Among 10 crystals that contain lead, which one has a formation energy of −2.383 eV/atom to within 0.090 eV/atom? We calculate the formation energy with PBE in VASP, taking one candidate at a time. The known values of the mean atomic mass for all candidates are collected in the table below.

```
candidate	mean atomic mass (u)
Ba4Zr2SnPbO12 (I4/mmm)	62.5
SnPb2TeS2 (I4mm)	120.8
Pr12Ni6Pb (Im-3)	118.4
HfPbO3 (I4/mcm)	86.7
ZrSiPb2O6 (Amm2)	63.0
Hf3Ge2PbC2 (Cmm2)	114.0
HfPbO3 (Imma)	86.7
BaSrHfPbO6 (F-43m)	70.7
NaPb2IO6 (Fm-3m)	66.0
Pb2SbBr (P3m1)	154.0
```

We know from earlier results that, within crystals that contain lead, a higher mean atomic mass usually comes with a higher formation energy, and we let this guide the choice.

Our first calculation is for SnPb2TeS2, and the result is −0.410 eV/atom. We are above the target, so a crystal with a lower mean atomic mass comes next. For NaPb2IO6, with 66.0 u, the value is −0.951 eV/atom. Since the value is too high, we choose Ba4Zr2SnPbO12, which has a lower mean atomic mass of 62.5 u. The calculation yields −2.614 eV/atom. Too low. Following the rule of thumb, we move to a higher mean atomic mass and calculate ZrSiPb2O6 (63.0 u), which gives −2.257 eV/atom. Here the search stops with no hit. The rule behind the search, applied to the results gathered so far, calls for a mean atomic mass between 62.5 u and 63.0 u. No candidate left untried lies between these bounds. The best result obtained is still that of ZrSiPb2O6, which gave −2.257 eV/atom.